Using VASP at the rev-vdW-DF2 level, we search for the biaxial strain in the (0001) plane that brings the maximum zone-centre phonon frequency without LO shift of InSe (R3m) to 221.50 cm⁻¹ within 0.60 cm⁻¹. We considered exclusively the values -3, -2, -1 and 0 %.

We start at 0 % and obtain 217.46 cm⁻¹. Here the first setting, taken from one end of the range, gave too low a result. Consequently, the search moves to -2 %, which gives 225.53 cm⁻¹. A straight line through the last two runs reaches the target near -1.0 %. The nearest available setting, -1 %, gives 221.42 cm⁻¹. This value is within the tolerance, and the search stops here after three runs.

All runs described above are listed below in the order in which they were performed.

<table>
<tr><th>strain (%)</th><th>max. phonon at Γ, no LO shift (cm⁻¹)</th></tr>
<tr><td>0</td><td>217.46</td></tr>
<tr><td>-2</td><td>225.53</td></tr>
<tr><td>-1</td><td>221.42</td></tr>
</table>